To see where the strain normal to the plane of Cd2SeS (P3m1) comes to -0.724 % within 0.090 %, I varied the biaxial strain in the (0001) plane and calculated each case with PBEsol in GPAW 26.7.0. Runs are possible only at -1, -0.5, +0.5 and +1 %.

Starting at +0.5 %, I got a value of -0.446 %. The last result was too high, and since a crystal that is stretched in a plane usually gets thinner across it, +1 % was the sensible next setting. That run gave -0.897 %. I could not find a setting within the tolerance. The target, -0.724 %, lies between what I got for +0.5 % and for +1 %, which are next to each other in the list. +1 % is closer, with -0.897 %, and linear interpolation suggests the target would be reached near +0.81 %.